This section seeks, among 11 films that contain sulfur, a crystal whose work function equals 4.104 eV to within 0.060 eV, with each candidate calculated in turn using r2SCAN as implemented in VASP.

For each of the candidates, the mean nearest-neighbour distance is known from previous calculations, as summarised in the table that follows.

| candidate | crystal structure | film | mean nearest-neighbour distance (Å) |
|---|---|---|---|
| V3S4(0001) | P6_3/m | 8.0 Å | 2.2701 |
| ScS(110) | rock salt | 9.1 Å | 2.5318 |
| OsS2(100) | Pnnm | 9.0 Å | 2.2232 |
| KCrS2(11-20) | R-3m | 3.6 Å | 2.5156 |
| PdSnS(010) | Pca2_1 | 6.1 Å | 2.4286 |
| YTi2S4I(101) | P4/mmm | 4.1 Å | 2.4135 |
| ReTeS(001) | F-43m | 15.0 Å | 2.4752 |
| NaCu4S4(11-20) | P-3m1 | 5.6 Å | 2.2310 |
| ReMoTe2S2(110) | Imm2 | 5.0 Å | 2.4736 |
| V2SiS2N2(11-20) | P-6m2 | 4.5 Å | 1.9648 |
| Pd4S(100) | P-42_1c | 10.2 Å | 2.3095 |

Earlier results for films that contain sulfur show that those with a larger mean nearest-neighbour distance mostly have a smaller work function, and this trend guides the choice of candidates.

1. The first candidate is OsS2(100), and its work function is calculated to be 4.937 eV.
2. Since this is too high, a crystal with a larger mean nearest-neighbour distance is taken next: YTi2S4I(101), with a mean nearest-neighbour distance of 2.4135 Å, which gives 4.544 eV.
3. Because the value exceeds the target, ScS(110) is tried next, since its mean nearest-neighbour distance of 2.5318 Å is larger. It returns 2.933 eV.
4. A linear estimate based on the last two results suggests a mean nearest-neighbour distance of about 2.4458 Å. Of the remaining crystals, PdSnS(010) (2.4286 Å) lies nearest to this, and its result is 4.025 eV.

Across the four runs carried out, no crystal met the requirement. The guiding rule and the values already obtained indicate that the desired mean nearest-neighbour distance should lie between 2.4135 Å and 2.4286 Å, and because none of the untried candidates falls inside these bounds, the search was brought to an end. The nearest value was found for PdSnS(010), namely 4.025 eV.